Among 12 films with (11-20) faces, I look for one with an ionisation energy of 5.557 eV, allowing 0.100 eV either way. Each candidate is calculated separately with PBE in the unnamed code.

The following table lists the band gap for every candidate, as known from earlier calculations.

```
candidate         crystal structure             film  band gap (eV)
LiCuS(11-20)               P6_3/mmc            3.9 Å          2.365
Pb4SeS3(11-20)                 R-3m           10.7 Å          0.241
GeSnTeSe(11-20)                 R3m            6.4 Å          0.554
GeSn3(11-20)                   P3m1  6.8 Å, H-capped          1.181
LuGaO3(11-20)                   R3c           10.8 Å          2.605
GaIn3As4(11-20)                 R3m           10.8 Å          0.636
BP(11-20)                      R-3m            9.7 Å          0.381
NaFeO2(11-20)                  R-3m            9.2 Å          0.168
MgCdTe2(11-20)                  R3m           11.6 Å          1.730
BaSb2O6(11-20)                P-31m            8.1 Å          2.087
WO3(11-20)                   P6/mmm            8.7 Å          0.722
InB3Sb2P2(11-20)                R3m            3.7 Å          0.953
```

I choose the next candidate using a trend from earlier results: in films with (11-20) faces, a larger band gap mostly comes with a higher ionisation energy.

1. I begin the search with LuGaO3(11-20) and obtain an ionisation energy of 6.542 eV.
2. Since the value is too high, I choose a crystal with a smaller band gap, namely MgCdTe2(11-20) at 1.730 eV. Its result is 5.526 eV.

So this is the crystal the search was after, and I stop here.